Which of 10 crystals of space group C2/c has a mean nearest-neighbour distance of 2.280 Å, within 0.020 Å? We answer this by calculating the mean nearest-neighbour distance with PBE in GPAW, one candidate after the other.

The table below lists the mean atomic mass of each candidate, which is already known.

| candidate | mean atomic mass (u) |
|---|---|
| SiGe2SnO8 | 35.00 |
| NiP2 | 40.21 |
| HfTaWC3 | 96.55 |
| Si2SnO6 | 30.10 |
| ZrHf3O8 | 62.89 |
| PtP2 | 85.68 |
| ZrMo2O8 | 37.37 |
| PdP2 | 56.12 |
| CsGaTe2 | 114.46 |
| Cu2GeO2 | 46.34 |

Among crystals of space group C2/c, a higher mean atomic mass has mostly gone with a larger mean nearest-neighbour distance in earlier results, and the search uses this to choose the next candidate.

The first candidate is Si2SnO6, and its mean nearest-neighbour distance comes out as 1.683 Å.

The target lies above this result, so the search continues with PtP2, which has a higher mean atomic mass of 85.68 u. It yields 2.277 Å.

Since this matches 2.280 Å within the tolerance, the search ends with this crystal.